Finding the biaxial strain in the (0001) plane at which WMoTe2Se2 (P3m1) reaches a target mean nearest-neighbour distance

To locate the biaxial strain in the (0001) plane at which WMoTe2Se2 (P3m1) attains a mean nearest-neighbour distance of 2.594 Å within 0.001 Å, we performed PBE+D3(BJ) calculations in VASP 6.6.1 at several settings. Runs are available at -1.5, -1, -0.5 and 0 % and at no other setting.

The first run, at 0 %, gives 2.600 Å.

As the current result is too high and stretching a crystal usually moves its atoms apart, the search continues on the side this indicates, with −1 %. That run gives 2.594 Å. That is close enough to the target, so the search stops at this point, having taken two runs.